Finding the biaxial strain in the (0001) plane that gives GaBSbP (P3m1) a chosen elastic constant C12

The question here is at which biaxial strain in the (0001) plane the elastic constant C12 of GaBSbP (P3m1) reaches 19 GPa, within 2 GPa. We answer it with PBEsol calculations in Quantum ESPRESSO. The available settings are limited to 0, +1.5, +3 and +4.5 %.

Starting at +3 %, the result is 28 GPa.

Too high so far. To see which way the value moves, we make a second run at 0 %, which gives 49 GPa.

A straight line through the last two runs reaches the target at about +4.3 %. The nearest setting available is +4.5 %, which gives 19 GPa.

That is within the tolerance, so the search ends here.